At what biaxial strain in the (001) plane does Si3GeC2 (I-4m2) reach a density of 3.87 g/cm³, to within 0.01 g/cm³? I run PBEsol calculations in VASP 6.6.1 to answer that. Keep in mind that the setup allows -4.5, -3, -1.5 and 0 % and nothing else.

My first run is at 0 %. It gives 3.82 g/cm³. At this point the result is too low, and stretching a crystal usually lowers its density. That points to −3 %, and the run there gives 3.96 g/cm³.

The linear estimate from the last two runs puts the target at about −1.1 %. At −1.5 %, the closest setting I can use, the value is 3.89 g/cm³. Although 3.87 g/cm³ falls between the results for the neighbouring settings −1.5 % and 0 %, neither of them comes within the tolerance, so the search ends without a match. Of the two, −1.5 % comes closest with 3.89 g/cm³, and interpolating linearly between them puts the target near −1.1 %.